The biaxial strain in the (0001) plane is sought at which the strain normal to the plane of Ir (hcp) comes to -1.439 %, to within 0.200 %. Runs use LDA with ABINIT. The entries for this crystal cover -2, -1, +1 and +2 % and no other settings.

At +1 %, the starting point, the result is -0.739 %.

The value so far is too high. Since a crystal that is stretched in a plane usually gets thinner across it, the next run uses +2 %, which gives -1.454 %.

This satisfies the tolerance. No more settings are tried.

By interpolation between runs, -1.439 % corresponds to roughly +1.98 %.